At which strain along [010] under uniaxial stress does the transverse strain of Y6ScGaN8 (C2/m) come to -0.4 %, within 0.1 %? This is determined here with PET-OMat-S+D3(BJ) calculations carried out in UPET. It should be kept in mind that the runs are restricted to the settings -3, -1.5, +1.5 and +3 %.

Starting at -1.5 %, the calculation returns 0.4 %. A crystal that is stretched in one direction usually shrinks across it, as is known from physics. With the current value too high, this fixes the side on which the next setting lies, and +3 % was therefore run. Its result was -0.8 %. Drawing a straight line through the last two runs places the target near +1.5 %. The closest setting that can be used is +1.5 %, and there the result is -0.4 %. With this result the target of -0.4 % is met within the tolerance, and the search ends.

All runs described in this section appear in the following table, listed in the sequence in which they were made.

| strain (%) | transverse strain (%) |
|---|---|
| -1.5 | 0.4 |
| 3 | -0.8 |
| 1.5 | -0.4 |